One of 14 films with (11-20) faces is wanted whose surface energy is 1.230 J/m² within 0.040 J/m². The surface energy comes from PBE runs in the unnamed plane-wave code, one crystal per run.

The candidates and their mean nearest-neighbour distances, as obtained in earlier calculations:

| candidate | crystal structure | film | mean nearest-neighbour distance (Å) |
|---|---|---|---|
| Al3As2P(11-20) | P3m1 | 4.0 Å | 2.36 |
| Si3Ge2Sn2C3(11-20) | R3m | 7.3 Å | 2.05 |
| Sn2SeS(11-20) | R-3m | 8.4 Å | 2.70 |
| Ga2SbAs(11-20) | R3m | 6.4 Å | 2.53 |
| SnPbTeS(11-20) | R3m | 11.0 Å | 2.77 |
| Ge3C(11-20) | P-6m2 | 5.5 Å | 2.12 |
| AlGaIn2N4(11-20) | P3m1 | 6.7 Å | 1.94 |
| BaSb2O6(11-20) | P-31m | 8.1 Å | 2.04 |
| MgGeN2(11-20) | P3m1 | 6.5 Å | 1.86 |
| Cu2TeSe(11-20) | P-6m2 | 4.1 Å | 2.49 |
| MgTiO3(11-20) | R-3 | 7.6 Å | 1.89 |
| RbScO2(11-20) | P6_3/mmc | 8.2 Å | 2.23 |
| Ga3InSb4(11-20) | R3m | 6.7 Å | 2.71 |
| Nb2WCN2(11-20) | P3m1 | 8.8 Å | 2.14 |

Guide for the choice: in earlier results for films with (11-20) faces, the surface energy was mostly lower where the mean nearest-neighbour distance was larger.

First run: BaSb2O6(11-20), giving 0.971 J/m². The result is below the target. We move to a smaller mean nearest-neighbour distance and take AlGaIn2N4(11-20) (1.94 Å), which gives 1.240 J/m². That is the crystal sought. Search complete after two runs.